The search covers 14 crystals that contain molybdenum, looking for a formation energy of −0.406 eV/atom with a tolerance of 0.030 eV/atom. Each candidate is calculated separately with PBE in CP2K 2026.2.

The table below lists the volume per atom of every candidate, taken from earlier calculations.

```
candidate   structure  volume per atom (Å³)
HfMoGe           I4mm                 17.54
W3Mo2Si10        Fmmm                 13.63
W4Mo             C2/m                 15.98
Ti2TaMoSi4       Pmm2                 15.17
MoGeSnC          Pmm2                 19.99
ZrTi2MoC4        P2/m                 10.83
NbMo             P2/m                 16.97
IrMoGe         P4/nmm                 16.05
WMoC2           P-6m2                 10.47
NbMoCN             Pm                 10.80
TaNbMo2C2        P3m1                 13.36
MoC            P6_3mc                 12.13
ZrTaMoSi6          P2                 14.91
IrMoO5           Amm2                 13.23
```

Earlier results for crystals that contain molybdenum show that those with a larger volume per atom mostly have a higher formation energy, and this guides the choice of candidates. Calculation starts with IrMoGe, whose formation energy comes out at −0.001 eV/atom. The next candidate, W3Mo2Si10, has a smaller volume per atom of 13.63 Å³, chosen because the last result was too high. Its result is −0.360 eV/atom. From a linear estimate, the target should correspond to a volume per atom of about 13.32 Å³. Next is TaNbMo2C2, whose volume per atom of 13.36 Å³ is nearest to that, giving −0.390 eV/atom. The target of −0.406 eV/atom is met by TaNbMo2C2, at −0.390 eV/atom, after three runs.